This search looks among 10 crystals of four elements for a maximum zone-centre phonon frequency without LO shift of 957.9 cm⁻¹ within 20.0 cm⁻¹. Each candidate is calculated in turn with PET-OMAD-S in UPET 0.3.1.

Listed here is mean nearest-neighbour distance for the candidates, as found in earlier calculations.

```
candidate           mean nearest-neighbour distance (Å)
AlGa2InAs4 (I-42m)                                 2.48
Na2CdSnTe4 (I-42m)                                 2.96
Sr2Zr2P3Cl3 (Amm2)                                 2.63
Al4Ga2As5N (P3m1)                                  2.31
AlSnBrN2 (I-4m2)                                   2.03
ZrSiGeN4 (Cm)                                      1.85
GaInAsN (R3m)                                      2.24
TiWSiC (R3m)                                       2.24
Sr2MgWS6 (I4/m)                                    2.51
NbWMo2Si8 (I-4m2)                                  2.61
```

Guiding the choice is a rule from earlier results for crystals of four elements: as mean nearest-neighbour distance rises, maximum zone-centre phonon frequency without LO shift mostly falls. Starting with AlSnBrN2, the calculation gives 827.0 cm⁻¹. Since the result is too low, ZrSiGeN4 is chosen next for its smaller mean nearest-neighbour distance of 1.85 Å, and it gives 963.6 cm⁻¹. This crystal is the one that was looked for, and the search ends here.